## Which of the sheets that contain tungsten has the wanted electron affinity

Among 8 sheets that contain tungsten, one with an electron affinity of 3.30 eV, within 0.02 eV, is wanted. Calculations with PBE0@PBE in GPAW 26.7.0 treat one candidate at a time. The calculations start from structures relaxed with another method, rev-vdW-DF2.

For each candidate, the band gap is already known from previous calculations. The table below shows these values.

```
candidate	form	band gap (eV)
WMoS4	single layer	2.999
WMoTe2Se2	single layer	2.397
W2SeS3	4 layers	2.189
WO2	turned 180°, O over W	2.723
WS2	2 layers	2.643
WMoTe4	single layer	2.257
WTe2	single layer	2.339
WSe2	4 layers	2.195
```

In earlier results for sheets that contain tungsten, the band gap and the electron affinity mostly rise together, so a larger band gap points to a larger electron affinity. This rule informs the choice. Starting with WSe2, we obtain 3.24 eV. Too low a result points to a crystal with a larger band gap. The choice is WMoTe4, with 2.257 eV. It yields 3.00 eV. Contrary to the rule of thumb, WMoTe4 takes the result further from the target. Other factors besides the band gap must play a part. We go on. The next candidate, WMoTe2Se2, has a larger band gap of 2.397 eV, since the last result was too low. It gives 3.00 eV. Since the value is too low, the next candidate should have a larger band gap. For WS2 (2.643 eV), the result is 3.30 eV. The result falls within the tolerance around the target. This crystal is therefore the one looked for, found after four runs.